**Pressure and the lattice parameter c of CaMg2Sb2 (P-3m1)**

The task is to find the pressure that brings the lattice parameter c of CaMg2Sb2 (P-3m1) to 7.22 Å. A deviation of up to 0.02 Å is accepted. We use PBEsol in SIESTA. Only the settings 0, 2, 4, 6 and 8 GPa are available for runs.

At 8 GPa, the first run yields 7.02 Å.
The current result is too low. Because pressure usually shortens the lattice parameters, the search turned to 4 GPa, which gave 7.21 Å.
This is close enough to the target of 7.22 Å. The search stops here.